Here is how I searched 12 crystals of space group P3m1 for a maximum zone-centre phonon frequency without LO shift of 282.67 cm⁻¹, within 20.00 cm⁻¹. The runs used SevenNet-0 in SevenNet 0.13.0, one candidate at a time. From earlier calculations, the candidates have the following bulk moduli.

| candidate | bulk modulus (GPa) |
|---|---|
| Ge11C | 55.7 |
| In3TlAs4 | 42.2 |
| AlCuTe2 | 48.5 |
| Ca4As2S | 29.6 |
| In2CO | 108.7 |
| Al2CuIr | 117.9 |
| NbSi7C8 | 204.8 |
| HfWN | 252.6 |
| HfSi5C6 | 206.7 |
| VSiC2 | 198.9 |
| Mn5HgSe2S4 | 51.3 |
| Si3SnC2 | 70.5 |

Earlier results for crystals of space group P3m1 show that those with a higher bulk modulus mostly have a higher maximum zone-centre phonon frequency without LO shift. I used that to pick the next candidate.

First up was NbSi7C8. The result was 841.87 cm⁻¹.

The result was above the target. So I went to a lower bulk modulus and chose Ca4As2S (29.6 GPa). That gave 286.61 cm⁻¹.

That matches 282.67 cm⁻¹ within the tolerance. This is the one. It took two runs.